## Picking a crystal by maximum zone-centre phonon frequency without LO shift from crystals that contain tin

Target: a maximum zone-centre phonon frequency without LO shift of 186 cm⁻¹ (tolerance 20 cm⁻¹) among 11 crystals that contain tin. I run MACE-MPA-0 in MACE on one candidate after another. The volume per atom of every candidate is known from earlier calculations. I list them here.

| candidate | volume per atom (Å³) |
|---|---|
| ZnTl2SnS4 (C2/m) | 24.22 |
| CaCu2SnSe4 (I-4) | 26.55 |
| TiSnO3 (I4/m) | 15.00 |
| ZrNi2Sn (P6_3/mmc) | 16.06 |
| NbSnPb2S6 (P4/mmm) | 24.21 |
| Sr2SnPbO6 (Fm-3m) | 14.84 |
| Ba2Sn3O8 (C2/m) | 16.77 |
| Sn3TeSeS (Cm) | 28.58 |
| BaSnSeO2 (P4/mmm) | 20.57 |
| Ba3HfSnO7 (I4mm) | 16.11 |
| ScPtSn2 (P4/mmm) | 20.50 |

For crystals that contain tin, earlier results suggest that the maximum zone-centre phonon frequency without LO shift is mostly lower where the volume per atom is larger. I pick candidates on that basis.

1. Run 1 is CaCu2SnSe4, giving 208 cm⁻¹.
2. Since the value is too high, I pick Sn3TeSeS, whose volume per atom is larger at 28.58 Å³. Result: 196 cm⁻¹.

This crystal meets the target of 186 cm⁻¹, and the search is over.